The exercise asked which of 12 strontium-doped crystals had a gap between filled and empty levels of 2.50 eV, within 0.10 eV. The gap between filled and empty levels was calculated with r2SCAN+rVV10 in the unnamed code, one candidate at a time. The table below lists the change in volume per atom of each candidate, taken from earlier calculations.

<table>
<tr><th>candidate</th><th>crystal structure</th><th>defect</th><th>change in volume (%)</th></tr>
<tr><td>K3TaO8</td><td>I-42m</td><td>Sr-doped, cell of 24 atoms</td><td>-0.771</td></tr>
<tr><td>LaYO3</td><td>R32</td><td>Sr-doped, cell of 30 atoms</td><td>1.612</td></tr>
<tr><td>PbTiO3</td><td>P4mm</td><td>Sr-doped, cell of 40 atoms</td><td>8.757</td></tr>
<tr><td>CaHf2PbO6</td><td>Imm2</td><td>Sr-doped, cell of 40 atoms</td><td>0.773</td></tr>
<tr><td>Ba3MoO6</td><td>C2/m</td><td>Sr-doped, cell of 40 atoms</td><td>-1.674</td></tr>
<tr><td>InSe</td><td>P-6m2</td><td>Sr-doped, cell of 32 atoms</td><td>2.439</td></tr>
<tr><td>BaCaTi2O6</td><td>Amm2</td><td>Sr-doped, cell of 40 atoms</td><td>-2.010</td></tr>
<tr><td>BaTiO3</td><td>P4mm</td><td>Sr-doped, cell of 40 atoms</td><td>-1.013</td></tr>
<tr><td>HfS2</td><td>CdI2 type</td><td>Sr-doped, cell of 27 atoms</td><td>1.675</td></tr>
<tr><td>MgVO2</td><td>C2/m</td><td>Sr-doped, cell of 32 atoms</td><td>4.948</td></tr>
<tr><td>Ba2MgAs2</td><td>Cmc2_1</td><td>Sr-doped, cell of 30 atoms</td><td>-0.964</td></tr>
<tr><td>Ba3HfTi2O9</td><td>Pmm2</td><td>Sr-doped, cell of 30 atoms</td><td>-1.289</td></tr>
</table>

Earlier data on strontium-doped crystals showed a larger change in volume per atom mostly paired with a smaller gap between filled and empty levels. The next candidate was chosen with this in mind.

1. For the first candidate, Sr-doped InSe, the calculation gave 0.29 eV.
2. The value lay below the target, so the search moved to a smaller change in volume per atom. For Sr-doped BaCaTi2O6, with -2.010 %, the calculation gave 2.53 eV.

The value was close enough to 2.50 eV, and the search stopped with this crystal.